## Screening indium-doped crystals for a target maximum gap near the Fermi level

Which of 10 indium-doped crystals has a maximum gap near the Fermi level of 1.845 eV, within 0.060 eV? The candidates were calculated one at a time with PBEsol in GPAW to answer this.

The table below lists the distance to the site's neighbours of each candidate, as known from earlier calculations.

\begin{tabular}{lrrr}
\hline
candidate & crystal structure & defect & mean distance to neighbours (Å) \\
\hline
CdS & Imm2 & In-doped, −1\% biaxial strain in the (110) plane, cell of 32 atoms & 2.5092 \\
CsGeBr3 & R3m & In-doped, cell of 35 atoms & 2.8296 \\
SiGeSnN4 & Cm & In-doped, cell of 28 atoms & 2.1598 \\
MgZnO2 & C2/m & In-doped, cell of 36 atoms & 2.1924 \\
GaTe & – & In-doped, sheet, cell of 36 atoms & 2.7523 \\
Si3Ge3N8 & C2 & In-doped, cell of 28 atoms & 2.0871 \\
AlGa2As3 & P6\_3mc & In-doped, cell of 36 atoms & 2.5964 \\
CdCu2SiSe4 & I-4 & In-doped, cell of 32 atoms & 2.6540 \\
TiSn3S8 & R-3m & In-doped, cell of 24 atoms & 2.6171 \\
Al2AsP & P3m1 & In-doped, cell of 36 atoms & 2.5595 \\
\hline
\end{tabular}

Among indium-doped crystals, a larger distance to the site's neighbours has mostly gone along with a smaller maximum gap near the Fermi level in earlier results, which served as a guide in this search.

The search begins with In-doped AlGa2As3, which gives a maximum gap near the Fermi level of 0.608 eV. Being too low, the result leads to In-doped Si3Ge3N8, a candidate with a smaller distance to the site's neighbours of 2.0871 Å. Its calculation gives 2.135 eV. A linear estimate from the two latest results places the target near a distance to the site's neighbours of 2.1838 Å, so In-doped MgZnO2, whose distance to the site's neighbours of 2.1924 Å is the closest among those remaining, is next. It gives 1.863 eV. The value is close enough to 1.845 eV to identify this crystal as the one sought, after three runs.